**Finding the biaxial strain in the (0001) plane that gives SiC (R3m) the wanted mean nearest-neighbour distance**

Let's find which biaxial strain in the (0001) plane brings the mean nearest-neighbour distance of SiC (R3m) to 1.877 Å, within 0.001 Å. The calculations use Tersoff in LAMMPS 22 Jul 2025. We can only run the calculation at a fixed set of settings, namely -1, -0.5, 0, +0.5 and +1 %.

Starting at 0 %, the result is 1.888 Å. The value so far is too high. We know that stretching a crystal usually moves its atoms apart, so the next setting should lie on the side that corrects this. That points to -0.5 %, which gives 1.881 Å. A straight line through the last two results hits the target at roughly -0.79 %. The nearest setting to that is -1 %, which gives 1.874 Å. Here we run out of settings. The target, 1.877 Å, falls between the results for -1 % and -0.5 %, which sit next to each other in the list, yet both miss the tolerance. The nearest is -1 % with 1.874 Å, and a linear estimate between them puts the target at roughly -0.79 %.